We looked for the strain along [100] under uniaxial stress that brings the volume per atom of SnPb2SeS2 (I4mm) to 26.12 Å³, with a tolerance of 0.01 Å³, using PBEsol in the unnamed code. The runs were limited to 0, +0.5, +1 and +1.5 %, so no other settings were available to us.

We started at 0 % and got 25.97 Å³.

So far the value is too low. We know that stretching a crystal usually gives it more volume, so the next step was +1 %, which gave 26.06 Å³.

Drawing a straight line through the last two results puts the target near +1.67 %, so we ran the closest available setting, +1.5 %, and got 26.11 Å³.

We stopped here, since this result is within the tolerance. In total the search took three runs.